# Density of crystals of space group P-3m1: search for a target value

The aim is a crystal among 9 crystals of space group P-3m1 whose density is 7.21 g/cm³, within 0.20 g/cm³. The density is obtained with PBE in VASP for one candidate after another. Known values of the mean atomic mass for all candidates are given below.

| candidate | mean atomic mass (u) |
|---|---|
| CeCuGeH | 69 |
| Bi2O3 | 93 |
| Sr2MgNb2PbO9 | 49 |
| Li2MgAg3 | 60 |
| Zr4Mo2BN | 73 |
| Hf2Nb | 150 |
| NiPd | 83 |
| Mn2ZnTe3 | 93 |
| VCo2Si6 | 37 |

Among crystals of space group P-3m1, a higher mean atomic mass has mostly gone with a higher density in earlier results. The search uses this to pick the next candidate.

First, VCo2Si6 is calculated: 4.55 g/cm³. This is too low, so a crystal with a higher mean atomic mass is next: Zr4Mo2BN, at 73 u. It gives 7.32 g/cm³. This is the crystal sought. The search took two runs.